## Determination of the biaxial strain in the (001) plane at which HfN (zinc blende) attains a given volume per atom

At what biaxial strain in the (001) plane does the volume per atom of HfN (zinc blende) come to 14.45 Å³? A result within 0.04 Å³ is accepted, and each run is made with PBE in CP2K. The settings at which a calculation may be performed are restricted to -2.4, -1.2, 0, +1.2 and +2.4 %.

At +1.2 %, the calculation yields 14.82 Å³.

It is known that stretching a crystal usually gives it more volume. With the current value too high, the setting is therefore moved to −1.2 %, and 14.45 Å³ is obtained.

The value of 14.45 Å³ at −1.2 % is close enough to 14.45 Å³, so no further runs are required.